**A search among films that contain magnesium for a given surface energy**

This section reports on a search among 9 films that contain magnesium for one with a surface energy of 0.231 J/m², with a tolerance of 0.030 J/m². Each candidate is calculated in turn with PBE in VASP. Earlier calculations provide the mean nearest-neighbour distance for every candidate, as set out in the following table.

```
candidate	crystal structure	film	mean nearest-neighbour distance (Å)
MgScGaO4(11-20)	R3m	5.0 Å	1.9428
MgCdSeS(11-20)	P3m1	8.4 Å	2.4896
MgCd3(0001)	P6_3/mmc	10.1 Å	3.1458
MgF2(100)	rutile	11.7 Å	1.9775
MgSiSb2(010)	Pna2_1	13.5 Å	2.6393
MgPbTeSe(11-20)	R3m	8.5 Å	2.7096
Mg4TeSe3(11-20)	R3m	10.8 Å	2.5770
MgZnCd2Te4(010)	Cm	11.5 Å	2.7360
Mg2ZnCdO4(11-20)	P3m1	8.4 Å	1.9757
```

Among films that contain magnesium, earlier results indicate that a larger mean nearest-neighbour distance mostly goes with a lower surface energy. The selection of candidates is guided accordingly.

The search started from MgCdSeS(11-20), for which the calculated surface energy is 0.326 J/m². The last result is too high, so a crystal with a larger mean nearest-neighbour distance was taken next: Mg4TeSe3(11-20), with a mean nearest-neighbour distance of 2.5770 Å. It gave 0.372 J/m². Against expectation, the value for Mg4TeSe3(11-20) lies further from the target, so the mean nearest-neighbour distance cannot account for everything. The search is continued nonetheless. Since the value exceeds the target, the next candidate was chosen with a larger mean nearest-neighbour distance. This is MgZnCd2Te4(010), at 2.7360 Å, and the result was 0.225 J/m². As this agrees with the target of 0.231 J/m², the crystal in question is the one sought, found after three runs.